The question here is at which strain along [100] under uniaxial stress the density of Si5Sn3 (C2/c) reaches 4.044 g/cm³, within 0.006 g/cm³. We answer it with PBE calculations in VASP. Runs can be done at -3.6, -2.4, -1.2 and 0 %, but not at any setting in between or beyond.

Our starting point is 0 %, which gives 4.005 g/cm³. So far the value is too low. Since stretching a crystal usually lowers its density, the next setting to try is −2.4 %, which gives 4.062 g/cm³.

From a straight line through the two latest results, the target should be reached at about −1.6 %. Running at −1.2 %, the nearest option, gives 4.033 g/cm³. The target of 4.044 g/cm³ sits between the results of two neighbouring settings, −2.4 % and −1.2 %, but neither result is close enough. −1.2 % is the nearer of the two, with 4.033 g/cm³. Joining the two results with a straight line gives an estimate of about −1.7 %.